### Finding the thickness of a film with (11-20) faces that gives NaScO2 (R-3m) the wanted electron affinity

The question here is what thickness of a film with (11-20) faces brings the electron affinity of NaScO2 (R-3m) to 1.534 eV, to within 0.006 eV. Calculations with PBEsol in Quantum ESPRESSO 7.5 answer it. Calculations were possible at 4.7, 6.3, 7.9 and 9.4 Å, and at no other settings.

The first calculation, at 7.9 Å, gives 1.516 eV. The value is below the target, but one run says nothing about the slope. A second run at 4.7 Å gives 1.778 eV. With the target bracketed by 4.7 Å and 7.9 Å, 6.3 Å is the next setting to try, and it gives 1.530 eV. Close enough to the target of 1.534 eV. Done after three runs.